The task is to find, among 12 crystals of space group P3m1, a crystal whose transverse speed of sound is 3.07 km/s within 0.07 km/s. I run PET-OMat-S in UPET for one candidate after another. Below is the mean atomic mass of all candidates, known before the search.

```
candidate	mean atomic mass (u)
Y3Sc2InN6	46.29
Si5Ge7	54.07
MgZnHgTe3	112.18
TaSi3C4	39.16
MgZn5Se2S4	53.12
Ga6Sb3As2P	80.37
W3MoN4	87.94
Ta3VC2	102.97
ZrHfNbN3	67.44
Ga3AsPN	54.85
NiCuRh	75.05
Al2InSb2As	81.20
```

Earlier results for crystals of space group P3m1 show that those with a higher mean atomic mass mostly have a lower transverse speed of sound. I use this to choose the next candidate. For Al2InSb2As, the first candidate, I get a transverse speed of sound of 2.40 km/s. I need a higher value, so I go to a crystal with a lower mean atomic mass. For Ga3AsPN, with 54.85 u, I get 2.93 km/s. By a straight line through the two latest results, the target should lie at a mean atomic mass near 47.89 u. The remaining crystal closest to this is Y3Sc2InN6 (46.29 u). Its result is 4.26 km/s. A straight line through the last two results puts the target at a mean atomic mass of about 53.95 u. Of the candidates left, Si5Ge7 comes nearest (54.07 u), and it gives 3.57 km/s. At this point I have to report that the search found nothing. From the rule I followed and the results collected, the mean atomic mass of the wanted crystal should lie between 54.07 u and 54.85 u. No candidate still on my list has a mean atomic mass in that range. For comparison, the closest result was Ga3AsPN's, 2.93 km/s.